The density of ZrSi3Ge2C2 (R3m) is to be brought to 5.4 g/cm³, within 0.1 g/cm³. The required pressure is found by runs with PBEsol, done in Quantum ESPRESSO. Available settings: 0, 4, 8, 12 and 16 GPa. No other settings can be run.

First, 0 GPa is tried. It gives 4.8 g/cm³. 4 GPa is chosen next. The reason is that the current value is too low and pressure raises the density. The run at 4 GPa gives 5.0 g/cm³. The last two runs are joined by a straight line. It meets the target at about 12.0 GPa. At 12 GPa, the nearest setting, 5.2 g/cm³ is found. From a linear estimate, the target is expected near 20.0 GPa. So 16 GPa is used, as the closest setting. The result is 5.4 g/cm³. The target of 5.4 g/cm³ is therefore reached within the tolerance. The search stops here.